The search covers 9 crystals of space group Imm2, with the goal of an effective electron mass of 0.36 mₑ within 0.03 mₑ. One candidate at a time is calculated with AM05, run in VASP 6.6.1. Before these calculations, all structures were relaxed with PBE.

Previous calculations supply the minimum direct gap of all candidates, as shown in the table below.

```
candidate,minimum direct gap (eV)
BaCaTi2O6,2.4
AlIn4P5,0.9
LuGaO3,3.0
ScPb2SbO6,2.9
LaYAl2O6,4.1
YScAl2O6,3.8
Al4GaAs5,1.4
Pb3SeS2,0.5
LuYAl2O6,4.5
```

Among crystals of space group Imm2, a larger minimum direct gap has mostly gone together with a larger effective electron mass in earlier results, and the search uses this as a guide. The first candidate is LaYAl2O6, and its effective electron mass comes out as 0.82 mₑ. The value is above the target. The next candidate therefore has a smaller minimum direct gap: ScPb2SbO6, at 2.9 eV, gives 0.37 mₑ. That value is close enough to the target of 0.36 mₑ, so this crystal is the one sought.